## Searching among crystals that contain vanadium for a chosen formation energy

Among 11 crystals that contain vanadium, the aim is to find one with a formation energy of -1.028 eV/atom, within 0.070 eV/atom. The formation energy is calculated with PET-OMat-S in UPET 0.3.1, one candidate at a time. Previous calculations have determined the mean nearest-neighbour distance of all candidates. The table gives these results.

```
candidate           mean nearest-neighbour distance (Å)
VWSb2 (P-3m1)                                    2.7586
VMoC2 (R-3m)                                     2.1175
V3Zn3Ga2N2 (P-4m2)                               2.1858
VBe2 (P6_3/mmc)                                  2.2738
LiVS2 (R-3m)                                     2.4340
ZrTiV2N4 (Pmm2)                                  2.0902
Li2VSe2 (P-4m2)                                  2.5603
Hf2Ti2VN5 (I4/mmm)                               2.0878
V2NiPtSi2 (R3m)                                  2.3842
ScVB2 (P2_1/m)                                   2.0709
VCo2Pb (Heusler)                                 2.6566
```

In crystals that contain vanadium, the formation energy has mostly increased with the mean nearest-neighbour distance in earlier results. The search relies on this tendency when choosing candidates.

First, Li2VSe2 is examined. Its formation energy is -0.837 eV/atom.

Since the result is too high, a candidate with a smaller mean nearest-neighbour distance is chosen. LiVS2 has a mean nearest-neighbour distance of 2.4340 Å and gives -1.066 eV/atom.

This is the crystal that was looked for. No further candidate needs to be examined.